At which share of Y replaced by Bi does the band gap of YCuO2 (R-3m) come to 2.6 eV, within a tolerance of 0.1 eV? To answer this, a series of PBEsol calculations was run in GPAW 26.7.0. Calculations are available only at 0, 33.3, 66.7 and 100 %, so the answer can be given only in terms of these settings.

The first run, at 33.3 %, gives 2.3 eV.
The value lies below the target, but one run alone cannot show which way to go, and a second run at 66.7 % therefore follows. It gives 1.6 eV.
The change took the result further from the target, so the next calculation is made on the other side, at 0 %, and returns 2.6 eV.
This lies within the tolerance of the target, and the search therefore ends here.